## Tuning the density of AlInSbAs (Pmm2) by biaxial strain in the (100) plane

At which biaxial strain in the (100) plane does the density of AlInSbAs (Pmm2) come to 4.75 g/cm³, within 0.01 g/cm³? Calculations with PBE in CP2K answer this. Runs are available only at the following settings: -0.75, 0, +0.75 and +1.5 %.

The search starts at +1.5 %, which gives 4.61 g/cm³.

Going to +0.75 % is the natural next step, because the value is too low and stretching a crystal usually lowers its density. The run at +0.75 % gives 4.66 g/cm³.

A linear estimate from the last two runs points to about -0.60 %. The run is made at -0.75 %, the nearest available setting, and yields 4.75 g/cm³.

That is within the tolerance, so the search ends here.

The table below lists all of these runs in the order in which they were made.

| strain (%) | density (g/cm³) |
|---|---|
| 1.5 | 4.61 |
| 0.75 | 4.66 |
| -0.75 | 4.75 |